# Picking out one of the crystals that contain zinc by its minimum direct gap

Here we search 11 crystals that contain zinc for one whose minimum direct gap comes to 3.6 eV within 0.1 eV. Calculations with PBE+D3 in Quantum ESPRESSO are run for one candidate at a time.

We begin with what earlier calculations tell us: the volume per atom of every candidate, shown in the table below.

| candidate | volume per atom (Å³) |
|---|---|
| Zn2TeSe (R3m) | 25.487 |
| Zn3CdS4 (P-43m) | 20.768 |
| ZnPb3O4 (P4mm) | 18.538 |
| Mg3ZnO4 (P4/mmm) | 9.524 |
| ZnIn2O4 (spinel) | 12.940 |
| Na2ZnGeO4 (C222_1) | 13.660 |
| MgZnO2 (R3m) | 12.062 |
| MgZnCdTe3 (P3m1) | 32.128 |
| ZnO (zinc blende) | 12.193 |
| ZnCd2Se3 (P3m1) | 26.544 |
| Zn3CdTe4 (P-43m) | 29.986 |

Earlier results for crystals that contain zinc show that those with a larger volume per atom mostly have a smaller minimum direct gap. We used this to guide our choice of candidates.

We begin the search with ZnPb3O4 and obtain a minimum direct gap of 1.8 eV. This is too low, so we next take a crystal with a smaller volume per atom: Mg3ZnO4, whose volume per atom is 9.524 Å³. It gives 3.5 eV. This crystal fulfils the target of 3.6 eV. It is the one we were looking for, found after two runs.